The task is to pick, from 9 crystals of space group R-3m, the one whose elastic constant C33 is 79 GPa within 10 GPa. We work through the candidates one by one, using PET-OMat-S in UPET 0.3.1. The table below lists the mean nearest-neighbour distance of each candidate, taken from earlier calculations.

\begin{tabular}{lr}
\hline
candidate & mean nearest-neighbour distance (Å) \\
\hline
KAsS2 & 2.7657 \\
AlCu2Ru & 2.5018 \\
Cd2BiCl & 3.0671 \\
NiAgRu2 & 2.5850 \\
Sn5TeSe2S2 & 2.9985 \\
Nb7Fe6 & 2.5827 \\
FeCoNi2 & 2.4901 \\
CoPdSe2 & 2.3740 \\
ZnFe2Co4Si & 2.4092 \\
\hline
\end{tabular}

When we look at earlier results for crystals of space group R-3m, a larger mean nearest-neighbour distance tends to go with a lower elastic constant C33. That gives us a sensible way to choose.

The first candidate is Nb7Fe6, and its elastic constant C33 comes out as 192 GPa. To bring the value down toward the target, we try KAsS2, with a larger mean nearest-neighbour distance of 2.7657 Å. The result is 83 GPa. This is within the tolerance of the target, so this crystal is the one we were looking for.